A survey of films that contain tellurium for a prescribed electron affinity

Among 14 films that contain tellurium, a crystal is sought with an electron affinity of 4.491 eV, within a tolerance of 0.080 eV. The electron affinity of each candidate is calculated in turn with HSE06, using VASP 6.6.1. The structures used here are those obtained from a previous relaxation with PBEsol.

For each candidate, the band gap has been determined in earlier calculations. These values are collected below.

| candidate | crystal structure | film | band gap (eV) |
|---|---|---|---|
| InCuTe2(110) | I-42d | 4.4 Å | 1.7 |
| BaTe(110) | rock salt | 14.7 Å | 2.0 |
| Ag6TeO6(11-20) | R-3 | 5.1 Å | 1.0 |
| ZnCdTeSe(11-20) | R3m | 4.3 Å | 3.0 |
| Ge5Te2Se2S(010) | Cm | 8.0 Å | 0.9 |
| Hg2Pb3Te5(11-20) | – | 11 Å, Hg at the surface | 0.7 |
| CaTe(110) | rock salt | 8.9 Å | 2.4 |
| Al2TeC(11-20) | R3m | 9.1 Å | 1.1 |
| Ge3Sn2Te3Se2(010) | Cm | 8.3 Å | 1.0 |
| CdPbTe2(11-20) | R-3m | 8.8 Å | 1.1 |
| Hg2TeS(11-20) | P3m1 | 8.8 Å | 1.5 |
| Zn2CdTe2Se(11-20) | P3m1 | 6.4 Å | 2.5 |
| GeSnTe2(11-20) | C2/m | 8.6 Å | 0.7 |
| BaAl2Te4(100) | I422 | 12.7 Å | 2.6 |

Earlier results for films that contain tellurium show that those with a larger band gap mostly have a smaller electron affinity, and this guides the choice of candidates.

InCuTe2(110) is calculated first and gives 3.613 eV. To raise the result, the search moves to a smaller band gap, selecting Hg2Pb3Te5(11-20) (0.7 eV). The value obtained is 4.454 eV. The result matches the target of 4.491 eV, so this crystal is the one sought.